### Finding the pressure that gives BaSnCO (P3m1) a set volume per atom

PBEsol calculations in VASP are used to find the pressure at which BaSnCO (P3m1) has a volume per atom of 19.265 Å³, to within 0.050 Å³. Calculations can be done at 0, 1, 2, 3 and 4 GPa only.

The first run, at 3 GPa, gives 19.483 Å³.

Current value: too high. It is known that pressure lowers the volume per atom. This points to 4 GPa as the next setting, and it gives 19.262 Å³.

That lies close enough to the target of 19.265 Å³, and the search stops here after two runs.

By interpolation, 19.265 Å³ exactly would fall at about 3.99 GPa.